Which of 12 crystals that contain oxygen has a minimum direct gap of 5.8 eV, within 0.1 eV? The minimum direct gap is calculated with HSE06@PBE in GPAW 26.7.0, one candidate at a time. The crystal structures had been relaxed with r2SCAN before these calculations. For all candidates, the mean atomic mass is known in advance:

```
candidate	structure	mean atomic mass (u)
YHfNO2	Pmma	63
GeO2	Fd-3m	35
GeO2	P3_221	35
K2SrC2O6	R-3m	26
K2PO3F	Pnma	25
ZrSn2Pb3O9	Pmm2	73
HfSiO4	Ima2	45
In2O3	R-3c	56
SnS2O6	Pa-3	31
Zn7CdO8	P3m1	44
K2CO3	C2/c	23
BaSrZr2O6	Amm2	50
```

Earlier results hold a useful trend for crystals that contain oxygen. Their minimum direct gaps mostly fall as their mean atomic masses rise, so a higher mean atomic mass points to a smaller minimum direct gap, and this guides the choice.

We start with SnS2O6 and obtain 3.9 eV. The result is too low. With a lower mean atomic mass of 25 u, K2PO3F is next and gives 6.5 eV. The linear estimate from the last two results places the target near a mean atomic mass of 27 u. The closest candidate left is K2SrC2O6 (26 u), which yields 5.8 eV. This crystal is the one sought, and the search ends.